Objective: the share of Se replaced by S at which HgSe (wurtzite) has a lattice parameter c of 7.002 Å, to within 0.020 Å. Method: PBEsol as implemented in the unnamed plane-wave code. Calculations are available only at the following settings: 0, 25, 50, 75 and 100 %.

The search starts at 75 %, giving 6.860 Å.

The result is below the target. A single run does not indicate the direction, so 100 % is tested next, giving 6.778 Å.

A linear fit to the two most recent results places the target near 32 %. At 25 %, the nearest setting available, the result is 7.013 Å.

With this result inside the tolerance, the search concludes after three runs.